Which pressure gives Na4Br3Cl (Pm-3m) a band gap of 4.51 eV, within 0.01 eV? We address this with PBEsol calculations in VASP. Calculations are available only at 0, 0.5, 1, 1.5 and 2 GPa.

The initial setting is 0.5 GPa. It yields 4.34 eV. This value is too low. One run does not show the direction, so we try 0 GPa. It gives 4.27 eV. We draw a straight line through the last two results. It reaches the target at about 1.71 GPa. At 1.5 GPa, the nearest option, we obtain 4.46 eV. A linear estimate from the last two runs points to about 1.89 GPa. We run the closest available setting, 2 GPa. This yields 4.51 eV. It matches 4.51 eV within the tolerance. The search ends after four runs.